Which of 11 crystals that contain lutetium has a formation energy of -3.4408 eV/atom, within 0.0900 eV/atom? To find out, the formation energy is calculated with r2SCAN in the unnamed plane-wave code, one candidate at a time.

Earlier calculations give the volume per atom of each candidate, as listed below.

```
candidate    structure  volume per atom (Å³)
LuScNb2O8        I-4m2                 13.50
LuScAl2O6        I-42m                  9.56
LaLuO3            R-3c                 14.74
LaLu3Al4O12      Im-3m                 10.04
Lu3YNi4Sb4       P-43m                 20.36
LuAuSeS         I4_1md                 22.57
Lu2Si3N4O3     P-42_1m                 11.43
LuTa2InO8           P2                 12.27
LaLu2BiO6        P-3m1                 15.94
LuWO4             Cmmm                 12.53
LuZr2AlO7         Imma                 12.01
```

The search is guided by earlier results for crystals that contain lutetium, in which a larger volume per atom usually came with a higher formation energy. The search starts with LuWO4, whose formation energy turns out to be -2.8205 eV/atom. The result is too high. Aiming lower, we pick a candidate with a smaller volume per atom, namely LuScAl2O6 with 9.56 Å³, and obtain -3.4558 eV/atom. The value lies within the tolerance, which makes this crystal the answer to the search.